Target: a maximum atomic spin moment of 0.710 μB, within 0.080 μB. Candidates: 10 crystals that contain niobium. Each is calculated in turn with rSCAN in VASP. Geometries were not relaxed here. They were taken from a relaxation with PBEsol. The table below gives the density of states near the Fermi level of every candidate. These values come from earlier calculations.

\begin{tabular}{lrr}
\hline
candidate & structure & DOS within 0.2 eV of the Fermi level (states/eV per atom) \\
\hline
Nb3Co3SiGe2 & P-62m & 0.7 \\
ZrNbVN3 & Imm2 & 0.4 \\
NbCr2AlSe6 & R3 & 0.2 \\
NbRuO4 & Cmmm & 0.5 \\
TiNbCrN3 & P3m1 & 0.3 \\
TiNb2O6 & P-3m1 & 0.9 \\
NbFeCoSi & F-43m & 0.2 \\
Nb2VN3 & Immm & 0.4 \\
TiNbO4 & I-4m2 & 0.4 \\
Nb4CrN5 & P-6m2 & 0.2 \\
\hline
\end{tabular}

For crystals that contain niobium, earlier results indicate that the maximum atomic spin moment is mostly smaller where the density of states near the Fermi level is higher. The search uses this to decide which candidate to try.

The search starts with NbRuO4. The result is 0.856 μB. That is too high. So the next candidate has a higher density of states near the Fermi level: Nb3Co3SiGe2, with 0.7 states/eV per atom. It gives 0.742 μB. That matches 0.710 μB. Search done after two runs.